Volume per atom among crystals of three elements

Which of 13 crystals of three elements has a volume per atom of 23.18 Å³, within a tolerance of 0.60 Å³? To answer this, the volume per atom is computed for each candidate in turn with PBEsol in GPAW.

The following table lists the candidates together with their mean atomic mass, which is already known.

| candidate | structure | mean atomic mass (u) |
|---|---|---|
| KLi2Sb | Heusler | 43.7 |
| NaNbSe2 | P6_3/mmc | 68.5 |
| NaAuCl2 | Amm2 | 72.7 |
| LuSbAs | C2 | 123.9 |
| MgHgTe10 | C2/m | 125.1 |
| ScIn2N3 | Cmc2_1 | 52.8 |
| GaInTe2 | I222 | 109.9 |
| BiAsO4 | I4_1/a | 58.0 |
| Ga3In4As7 | C2 | 85.2 |
| Al5InN6 | C2/m | 27.8 |
| Mg4SeO3 | Pm-3m | 28.0 |
| Zr3AlC2 | P6_3/mmc | 54.1 |
| CsK3S6 | Cm | 44.3 |

Prior results for crystals of three elements suggest that the volume per atom is mostly larger where the mean atomic mass is higher, and the search makes use of this relation.

1. Starting with CsK3S6, the calculated volume per atom amounts to 27.67 Å³.
2. Because this value is above the target, the next calculation concerns Mg4SeO3, whose mean atomic mass is lower, at 28.0 u. It returns 12.57 Å³.
3. Joining the last two results by a straight line indicates a mean atomic mass of roughly 39.5 u for the target. The nearest remaining candidate is KLi2Sb (43.7 u), which gives 22.59 Å³.

The result matches the target of 23.18 Å³, so this crystal is the one sought, found after three runs.